The aim was to find, among 8 crystals with the zinc-blende structure that contain carbon, a crystal whose bulk modulus equals 223.09 GPa to within 3.00 GPa. Each candidate was calculated in turn using PBEsol in GPAW 26.7.0. Prior calculations have established the mean nearest-neighbour distance of all the candidates, and we summarise them as follows.

| candidate | mean nearest-neighbour distance (Å) |
|---|---|
| TiC | 2.030 |
| HfC | 2.169 |
| SiC | 1.890 |
| GeC | 1.983 |
| TaC | 2.076 |
| ZrC | 2.182 |
| NbC | 2.075 |
| SnC | 2.177 |

The selection relied on a trend seen in earlier results for crystals with the zinc-blende structure that contain carbon, in which a larger mean nearest-neighbour distance usually accompanies a lower bulk modulus.

We began with HfC, for which the bulk modulus was calculated to be 166.18 GPa.

To raise the value, a candidate with a smaller mean nearest-neighbour distance was selected. GeC, with 1.983 Å, gave 190.83 GPa.

Since the value was too low, SiC was calculated next, its mean nearest-neighbour distance of 1.890 Å being smaller. The result was 221.89 GPa.

This crystal thus satisfies the target of 223.09 GPa and concludes the search.